For Ca2OsH6 (Fm-3m), the thickness of a film with (111) faces is changed until the ionisation energy is 3.796 eV, within 0.002 eV. All runs are done with PBE in Quantum ESPRESSO 7.5. The structures used here were relaxed with PBEsol before these calculations were made. Only the values 4.1, 8.3, 12.4 and 16.5 Å can be sampled in the calculations.

A first run at 8.3 Å yields 3.783 eV. The result is below the target. A single run cannot show the direction, so the next run is at 4.1 Å. It gives 3.720 eV.

That step went the wrong way. Turning back, the run at 16.5 Å gives 3.803 eV. Since the target falls between the values at 8.3 Å and 16.5 Å, the next run is at 12.4 Å. It gives 3.797 eV. The value is within the tolerance. No further runs are needed. The search took four runs.